The strain along [010] under uniaxial stress is sought at which ScNbFe2Mo2 (Imm2) has a volume per atom of 15.358 Å³ within 0.007 Å³. Each run is a PBE calculation in SIESTA 5.4.2. Calculations are available only at -1, -0.5, 0, +0.5 and +1 %.

The search begins at 0 %, giving 15.415 Å³. Because stretching a crystal usually gives it more volume, a value that is too high calls for a move to -0.5 %. That setting gives 15.379 Å³. By a straight line through the last two results, the target lies at about -0.79 %. Run at the nearest setting, -1 %: 15.355 Å³. This meets the target within the tolerance, and no further runs are needed.